The question is at which pressure the bulk modulus of Li2S (antifluorite) reaches 61 GPa, within 3 GPa. I answered it with PBEsol calculations in Quantum ESPRESSO 7.5. Settings other than 0, 5, 10, 15 and 20 GPa cannot be run.

Starting at 0 GPa gives 42 GPa. With the first run at the limit of the range giving a value that was too low, every remaining setting lies on one side of it. Next in line was 5 GPa, which gave 61 GPa. That is close enough to 61 GPa, so no further runs are needed.